## Finding the share of Tl replaced by Cs that gives Tl2SnCl6 (Fm-3m) a chosen lattice parameter a

Here we search for the share of Tl replaced by Cs that brings the lattice parameter a of Tl2SnCl6 (Fm-3m) to 7.2344 Å, to within 0.0200 Å. Each trial is a calculation with r2SCAN in the unnamed plane-wave code. Only 0, 25, 50, 75 and 100 % are available as settings for the runs, and any answer must be chosen from among them.

We begin with a first run at 25 %, which gives 7.1713 Å.
That lies below the target, and one run alone cannot tell us the direction. A second run at 75 % gives 7.3335 Å.
From a linear estimate based on the latest two runs, the target should be reached at about 44 %. We choose 50 % as the nearest setting and obtain 7.2476 Å.
That result is close enough to the target, 7.2344 Å, and the search ends after three runs.